For NiO (R-3m), at which biaxial strain in the (11-20) plane does the volume per atom come to 8.944 Å³ within 0.020 Å³? This is settled by PBEsol calculations in VASP. Runs can only be done at -2.4, -1.2, 0, +1.2 and +2.4 %. Nothing in between is available.

At 0 % the calculation returns 8.743 Å³.

+2.4 % was chosen next because stretching a crystal usually gives it more volume and the last value was too low. It comes out at 8.938 Å³.

That meets the target: +2.4 %, with 8.938 Å³, after two runs in all.